The question here is at which strain along [001] under uniaxial stress the volume per atom of RbNaS (P4/nmm) reaches 27.10 Å³, within 0.01 Å³. It is answered with PBEsol calculations in VASP 6.6.1. Calculations for this entry are available only at -1, -0.5, 0, +0.5 and +1 %.

At 0 %, the starting point, the calculation yields 27.18 Å³. Given that stretching a crystal usually gives it more volume, a result that is too high calls for a move toward -1 %. The run there gives 27.10 Å³. The result lies within the allowed deviation from the target, so the search ends after two runs.